**The share of N replaced by P at which AlN (wurtzite) reaches a given mean nearest-neighbour distance**

Goal: the share of N replaced by P where AlN (wurtzite)'s mean nearest-neighbour distance comes to 1.8889 Å, within 0.0200 Å. Calculations are done with PET-OMat-S in UPET 0.3.1. The available settings are 0, 33.3, 66.7, 83.3 and 100 %, and no others.

First run: 83.3 %. Result: 2.1871 Å. Too high, and one run gives no direction. A second run follows at 66.7 %. It gives 2.0809 Å. From the last two runs, a straight line puts the target at about 37 %. The nearest setting is 33.3 %. There we get 1.9929 Å. The direction was right, but the step was too short. So we go on to 0 %. The result is 1.9019 Å. That is close enough. The search took four runs.